Goal: a longitudinal speed of sound of 4.4 km/s (tolerance 0.2 km/s) among 12 crystals that contain sodium. Method: PET-MAD-S 1.6 in UPET, one candidate per run. For each candidate, the volume per atom from earlier calculations is as follows.

```
candidate,structure,volume per atom (Å³)
Na4Br3F,Pm-3m,23.6
Na2MgF4,I4/mmm,12.4
Na2TiCrO6,P4/mmm,10.6
NaBCl4,Cmcm,23.9
Cs2Na2TeS,P4mm,34.8
NaTlF4,R-3m,13.4
Na2LiSc3S6,P2/m,18.4
Na4Ag4Te2SeS,I4mm,23.2
Na6BiAs,P-6m2,27.7
NaAgF2,R-3m,13.3
Na2CdAu4S4,Ibam,22.6
NaSnN,P6_3mc,17.6
```

Among crystals that contain sodium, earlier results indicate that a larger volume per atom usually comes with a lower longitudinal speed of sound. This tells me which candidate to try.

I started with NaAgF2 and obtained 3.7 km/s.

Since the value falls short of the target, I took Na2TiCrO6, whose volume per atom is smaller at 10.6 Å³. The result was 9.1 km/s.

To bring the value down, I picked Na2MgF4, with a larger volume per atom (12.4 Å³), and got 6.2 km/s.

After three runs, I am ending the search without a match. Based on the results so far and the rule guiding the search, the crystal I am looking for should have a volume per atom between 12.4 Å³ and 13.3 Å³, but none of the untried candidates falls in that range. The closest result was that of NaAgF2, with 3.7 km/s.